## The pressure that gives HgSiO3 (C2/m) a chosen lattice parameter a

Runs with PBE in GPAW search for the pressure that brings the lattice parameter a of HgSiO3 (C2/m) to 14.26 Å, within 0.04 Å. The available settings are 0, 2, 4 and 6 GPa, and nothing in between can be run.

Run one: 0 GPa, giving 14.88 Å. The value so far is too high. Since pressure usually shortens the lattice parameters, the next setting is 2 GPa. It gives 14.54 Å. The last two results, joined by a straight line, point to about 3.6 GPa. At 4 GPa, the closest setting, the value is 14.27 Å. Close enough to 14.26 Å. The search stops after three runs.